The task here is to find the biaxial strain in the (0001) plane at which the band gap of YAlO3 (R-3c) comes to 5.160 eV, within 0.008 eV. We answer it by calculation with PBE in ABINIT 10.8.3. Before these calculations were made, the structures were relaxed with PBEsol, a different method. Only a discrete set of settings can be examined here, namely -0.5, 0, +0.5 and +1 %.

We begin at 0 % and obtain 5.116 eV. The result falls short of the target. One run cannot show the direction, so we try +1 % as well and obtain 5.004 eV. Drawing a straight line through the last two results, we expect the target at about -0.39 %. The closest setting we can use is -0.5 %. It gives 5.157 eV. The target of 5.160 eV is thus met within the tolerance, and the search ends.